Finding the right maximum zone-centre phonon frequency without LO shift among crystals that contain calcium

Goal: find which of 12 crystals that contain calcium has a maximum zone-centre phonon frequency without LO shift of 164.5 cm⁻¹, within 20.0 cm⁻¹. We calculate the maximum zone-centre phonon frequency without LO shift one candidate at a time with CHGNet 0.3.0 in the chgnet package.

Below is the mean nearest-neighbour distance per candidate, as found in earlier calculations.

```
candidate          structure  mean nearest-neighbour distance (Å)
CaGa2P2             P6_3/mmc                                2.528
SrCaAl2O6             P4/mmm                                2.051
BaCaNbFeO6             F-43m                                2.184
Ca2AuAs              Heusler                                3.160
CaCoCO2               P4/mmm                                2.002
CaHfO3      cubic perovskite                                2.221
Ca2Zn3O5                Immm                                2.097
SrCaO2                  R-3m                                2.489
SrCaFe2O6             P4/mmm                                2.099
Ca2NbVO6              P4/mmm                                2.109
CaSnSeO2                Amm2                                2.336
CaPt2            cubic Laves                                2.889
```

Among crystals that contain calcium, a larger mean nearest-neighbour distance mostly goes with a lower maximum zone-centre phonon frequency without LO shift in earlier results. We use that to guide the choice. SrCaFe2O6 goes first and gives 451.7 cm⁻¹. Too high, so we chose CaGa2P2, with a larger mean nearest-neighbour distance of 2.528 Å. It gives 207.8 cm⁻¹. The last result is above the target, so the search moves to a larger mean nearest-neighbour distance. CaPt2, with 2.889 Å, gives 173.8 cm⁻¹. So this crystal is the one the search was after. Done after three runs.